Calculations in VASP with PBE give the volume per atom of one candidate at a time. The search covers 9 crystals of three elements. The target is 22.172 Å³, within 0.500 Å³.

For every candidate, the mean atomic mass is known in advance:

```
candidate,structure,mean atomic mass (u)
MgAgF3,cubic perovskite,38
CoNiCu2,P3m1,61
La2Mn10Ni,I4/mmm,68
Y5CdFe5,Cmcm,76
Pb5TeS4,P-1,129
BaCr2As2,I4/mmm,78
TaNbBi2,Cm,173
PrMn9Bi5,P6_3/mmc,112
Nb2FeC2,P4/mbm,53
```

The choice is guided by earlier results. In crystals of three elements, a higher mean atomic mass mostly comes with a larger volume per atom.

First up: Pb5TeS4, with a volume per atom of 28.704 Å³.

Above target, so the search turns to a lower mean atomic mass. BaCr2As2 has 78 u and gives 22.003 Å³.

Close enough. This is the crystal with a result near 22.172 Å³, and no more candidates are needed.